Finding a crystal with a target minimum optical phonon frequency among crystals of space group R3m that contain sulfur

We search among 14 crystals of space group R3m that contain sulfur for a crystal with a minimum optical phonon frequency of 14.55 cm⁻¹, within 2.00 cm⁻¹. We calculate the minimum optical phonon frequency for one candidate at a time with r2SCAN in the unnamed plane-wave code.

We list the mean nearest-neighbour distance of all candidates, taken from earlier calculations, in the table below.

```
candidate   mean nearest-neighbour distance (Å)
ZnS                                      2.3333
Zn5Se4S                                  2.4142
Zn5TeSeS3                                2.3824
Hg5TeSeS3                                2.6116
Zn3Be2SeS4                               2.2103
CuGeAsS                                  2.2830
CdS                                      2.5448
Zn5Te2Se2S                               2.4584
Zn5Cd2S7                                 2.3571
ZnBe3Te2S2                               2.2799
CuCSN                                    1.4686
Hg5Se4S                                  2.6428
In2CS                                    2.2774
Cd5Se4S                                  2.6206
```

The choice of candidates follows a trend seen in earlier results for crystals of space group R3m that contain sulfur. In these, a larger mean nearest-neighbour distance usually comes with a lower minimum optical phonon frequency. For CuGeAsS, the first candidate, the calculation gives 66.33 cm⁻¹. This is too high, so we turn to a crystal with a larger mean nearest-neighbour distance: Hg5Se4S, with a mean nearest-neighbour distance of 2.6428 Å, gives 15.94 cm⁻¹. The value matches the target of 14.55 cm⁻¹ within the tolerance, so this crystal ends the search after two runs.